Exercise: at which biaxial strain in the (001) plane does the Fermi velocity of HfN (rock salt) reach 10.757 ×10⁵ m/s, within 0.008 ×10⁵ m/s? We answer this with calculations using PBE in the unnamed code. The allowed settings are -2.4, -1.6, -0.8 and 0 %. We cannot run a calculation at any other setting.

At -2.4 %, the first calculation gives 10.812 ×10⁵ m/s. The first run used a setting at one end of the range, and its value is too high. Only settings on one side remain. The next run uses -1.6 %. It gives 10.762 ×10⁵ m/s. That is within the tolerance, and no further run is needed.